Calculations with MEAM in LAMMPS 22 Jul 2025 were used to find the biaxial strain in the (0001) plane that brought the density of Nb6Fe7 (R-3m) to 8.32 g/cm³, within 0.01 g/cm³. Only the settings -1, 0, +1 and +2 % were available for runs.

First run at -1 %: 8.46 g/cm³.

Since the value was too high and stretching a crystal usually lowers its density, the setting was moved to 0 %. That run gave 8.39 g/cm³.

A linear estimate placed the target at about +1.0 %. The run was made at +1 % instead, as the nearest possible setting, and gave 8.32 g/cm³.

The result lay within the tolerance, so the search stopped there.

Each run described above is listed here in the order it was done.

```
strain (%)  density (g/cm³)
-1                     8.46
0                      8.39
1                      8.32
```